Among 8 crystals that contain selenium, the target is an effective hole mass of 6.45 mₑ to within 0.02 mₑ. Calculations use AM05 in VASP and treat one candidate at a time. Crystal structures were taken from earlier r2SCAN relaxations. Earlier calculations already provide the minimum direct gap for each candidate. These values are:

| candidate | structure | minimum direct gap (eV) |
|---|---|---|
| Sr2Au2SeSF2 | P4mm | 0.33 |
| Sr2Cu2SeSF2 | P4mm | 1.39 |
| CaSeO4 | I4_1/a | 3.68 |
| La2ScAlSe6 | Fm-3m | 0.81 |
| MgCd5Te4Se2 | P3m1 | 0.45 |
| Al3CuP2Se2 | P-4m2 | 0.97 |
| Ga2HgSe4 | I-4 | 0.98 |
| ZnCdSe2 | P-4m2 | 0.77 |

For crystals that contain selenium, earlier results indicate that the effective hole mass is mostly larger where the minimum direct gap is larger. The choice of candidates follows this trend.

1. Candidate 1, Ga2HgSe4, yields 0.24 mₑ.
2. To bring the value up, CaSeO4 is chosen for its larger minimum direct gap of 3.68 eV. It yields 6.44 mₑ.

This crystal meets the target of 6.45 mₑ, and the search stops here.